The substitution energy is calculated with PBEsol in VASP 6.6.1 for one candidate at a time, until one of 11 gold-doped crystals gives -0.6 eV within 0.1 eV.

The table below lists the distance to the site's neighbours of every candidate, as obtained in earlier calculations.

| candidate | crystal structure | defect | mean distance to neighbours (Å) |
|---|---|---|---|
| PtSn | NiAs type | Au-doped, cell of 32 atoms | 2.788 |
| TiOs | CsCl type | Au-doped, cell of 32 atoms | 2.704 |
| Al6Co | I4/mmm | Au-doped, cell of 35 atoms | 2.606 |
| CdCuAgSiTe4 | I-4 | Au-doped, cell of 40 atoms | 2.718 |
| Al2CuPt | P4mm | Au-doped, cell of 32 atoms | 2.738 |
| Ir | hcp | Au-doped, cell of 36 atoms | 2.757 |
| Ag5Pb2O6 | P-31m | Au-doped, cell of 26 atoms | 2.299 |
| FeAl2O4 | spinel | Au-doped, cell of 28 atoms | 2.146 |
| ZnGaTlO4 | R3m | Au-doped, cell of 28 atoms | 2.160 |
| PtIrMo6 | Pm-3 | Au-doped, cell of 32 atoms | 2.789 |
| Mg2Cd3Ag3 | P-6m2 | Au-doped, cell of 24 atoms | 2.924 |

The choice is guided by a trend seen in earlier results for gold-doped crystals: as the distance to the site's neighbours rises, the substitution energy mostly falls.

First, Au-doped Ag5Pb2O6 is calculated. Its substitution energy is 0.8 eV.

Too high. A larger distance to the site's neighbours is chosen next, that of Au-doped Al6Co (2.606 Å), which yields 0.9 eV.

The result for Au-doped Al6Co moved away from the target, against the rule of thumb, so the distance to the site's neighbours is not all that counts. The search is continued. Since the value is too high, Au-doped Mg2Cd3Ag3 is calculated next for its larger distance to the site's neighbours of 2.924 Å. The result is -0.7 eV.

With three runs made in total, this crystal is identified as the one sought.